# A search among crystals that contain molybdenum for a chosen minimum direct gap

I sought, among 12 crystals that contain molybdenum, a crystal with a minimum direct gap of 0.881 eV within 0.040 eV. The minimum direct gap was computed with LDA in SIESTA 5.4.2, one candidate at a time.

The table below gives the volume per atom for each candidate, as obtained in earlier calculations.

```
candidate   structure  volume per atom (Å³)
WMoSe4           C2/m                  19.8
MoTeSe          P-3m1                  21.8
W3MoS8          P-6m2                  16.9
Mo4Se5S3         P3m1                  18.5
MoSeS             R3m                  18.3
MgZnMo2O8          P2                  10.5
WMo3Te8         P-6m2                  24.5
Mo2SeS3        P2_1/m                  17.8
Mo4Te7Se         P3m1                  23.8
WMo3Te8          Pmm2                  24.2
W3MoTe3Se5       P3m1                  21.3
WMoS4            Pmmn                  17.0
```

In earlier results for crystals that contain molybdenum, the volume per atom and the minimum direct gap have mostly moved in opposite directions, a larger volume per atom going with a smaller minimum direct gap. I follow this trend in picking the next candidate.

A first calculation, for WMoSe4, gives 1.280 eV.

Too high. The next choice is therefore Mo4Te7Se, with a larger volume per atom of 23.8 Å³. Its result is 0.653 eV.

The straight line through the previous two points meets the target at a volume per atom near 22.3 Å³. I chose MoTeSe, at 21.8 Å³, as the nearest remaining candidate and found 1.252 eV.

In all, I made three runs in this search. On the evidence of those runs and of the rule by which candidates were chosen, the crystal I was seeking should have a volume per atom between 21.8 Å³ and 23.8 Å³, but no candidate left untried lies in that interval. The closest value among my results was 0.653 eV, obtained for Mo4Te7Se.